## The biaxial strain in the (0001) plane at which TaNb2Co8Mo (R3m) reaches a target mean nearest-neighbour distance

For TaNb2Co8Mo (R3m), we search for the biaxial strain in the (0001) plane that brings the mean nearest-neighbour distance to 2.4182 Å. A result within 0.0010 Å counts as a match. The method is PBEsol, and the program is VASP. The runs are limited to -2, -1, 0, +1 and +2 %.

We start at 0 %. The result is 2.4317 Å.

It is known that stretching a crystal usually moves its atoms apart. The current value is too high, so the next setting was -1 %. This run gave 2.4220 Å.

The direction was right, but the step was too small. A run at -2 %, further along, gives 2.4187 Å.

This is within the tolerance, and the search is finished.